**The biaxial strain in the (0001) plane needed for a chosen mean nearest-neighbour distance in HfSe2 (R-3m)**

The question is at which biaxial strain in the (0001) plane the mean nearest-neighbour distance of HfSe2 (R-3m) reaches 2.686 Å, within 0.002 Å. We answer it with rev-vdW-DF2 calculations in VASP 6.6.1. The settings we can actually compute are -3, -1.5, 0, +1.5 and +3 %, and no others.

We start at 0 % and get 2.675 Å.

We are too low at the moment. We know that stretching a crystal usually moves its atoms apart. That points to +3 %, which gives 2.698 Å.

Drawing a line through the last two points puts the target near +1.4 %. We take +1.5 %, the closest option, and get 2.686 Å.

That lands within the tolerance around the target 2.686 Å, and we stop.